We searched 10 crystals of space group P-43m for a Debye temperature of 519.92 K within 20.00 K, calculating one candidate at a time with HSE06 in the unnamed code.

From earlier calculations, the candidates have the following mean nearest-neighbour distances:

```
candidate    mean nearest-neighbour distance (Å)
BeCu3S4                                   2.1382
Ti4NiPt3Ge4                               2.4882
Zn3GaN4                                   1.9426
ZrTi3Ni4Ge4                               2.4377
MgBe7C4                                   1.9101
BeCu3Te4                                  2.4518
Zr3TiNi4Ge4                               2.4852
In3BN4                                    1.8326
Ti4Ni3PtGe4                               2.4503
ScAl3N4                                   1.9314
```

Earlier results for crystals of space group P-43m show that those with a larger mean nearest-neighbour distance mostly have a lower Debye temperature, which guides the choice. For Zr3TiNi4Ge4, the first candidate, the result is 463.50 K. Too low. Next is ZrTi3Ni4Ge4, with the smaller mean nearest-neighbour distance of 2.4377 Å, giving 489.62 K. Since the value is too low, we pick BeCu3S4 with its smaller mean nearest-neighbour distance (2.1382 Å) and obtain 371.97 K. Contrary to the rule of thumb, BeCu3S4 moved the result away from the target. The mean nearest-neighbour distance alone does not decide, and the search continues. Since the value is too low, we pick Zn3GaN4 with its smaller mean nearest-neighbour distance (1.9426 Å) and obtain 372.48 K. Too low. Next is In3BN4, with the smaller mean nearest-neighbour distance of 1.8326 Å, giving 515.15 K. That matches 519.92 K within tolerance, and this crystal is the one looked for, found after five runs.